Progress report: searching crystals that contain tin for a given maximum zone-centre phonon frequency without LO shift

My aim is a crystal among 16 crystals that contain tin with a maximum zone-centre phonon frequency without LO shift of 628.27 cm⁻¹, give or take 30.00 cm⁻¹. I run PBEsol calculations in the unnamed code for one candidate after another.

Before choosing, I collected the bulk modulus of each candidate from earlier calculations, as shown in the following table.

```
candidate             bulk modulus (GPa)
AuPdSn8 (C222)                     65.33
Ni3Cu3Sn2 (P-6m2)                 160.52
Cd2Sn2AsP3 (C2)                    62.10
ZnSnO3 (C2/m)                     129.36
MgSnP (P4/nmm)                     59.07
SiGeSn2O8 (Cmm2)                  217.37
InAuSn2 (P4/mmm)                   69.02
Y2Al3SiSn (Cm)                     81.27
Si5Ge7Sn2 (Imm2)                   70.14
V6SnSb (Pm-3)                     184.50
GeSnS2 (P4/mmm)                    64.77
HfGe2SnO8 (I-4)                   210.06
Ac2ZnSn (Heusler)                  49.14
CuPd2Sn3 (R-3c)                   113.34
YPtSn (half-Heusler)              104.21
Cu3Pd3Sn2 (P-6m2)                 151.76
```

I used a trend from earlier results for crystals that contain tin. Those with a higher bulk modulus mostly also have a higher maximum zone-centre phonon frequency without LO shift.

I started with InAuSn2. Its maximum zone-centre phonon frequency without LO shift comes out as 128.01 cm⁻¹. The value is too low. So the next pick is V6SnSb, whose bulk modulus is higher, at 184.50 GPa. It gives 273.38 cm⁻¹. The value is below the target. I therefore chose SiGeSn2O8, with its higher bulk modulus of 217.37 GPa, and got 810.54 cm⁻¹. From a linear estimate over the last two runs, the bulk modulus should be about 206.22 GPa. The closest remaining candidate is HfGe2SnO8 at 210.06 GPa, which gives 766.15 cm⁻¹. None of my four runs produced the crystal I was after. The results and the search rule place its bulk modulus between 184.50 GPa and 210.06 GPa, and no untried candidate on my list has a value there. The closest was HfGe2SnO8, with 766.15 cm⁻¹.